At which biaxial strain in the (010) plane does the density of YSc3AlN5 (Cm) reach 4.636 g/cm³, within 0.006 g/cm³? This is determined here through PET-OMat-S+D3(BJ) calculations in UPET 0.3.1. The runs were restricted to -1, -0.5, 0, +0.5 and +1 %, and no other settings can be evaluated.

The run at 0 % returns 4.670 g/cm³.
At this stage the result is too high. It is known that stretching a crystal usually lowers its density. The search therefore moves to +0.5 %, where the value is 4.639 g/cm³.
This meets the target within the tolerance. The search concludes after two runs.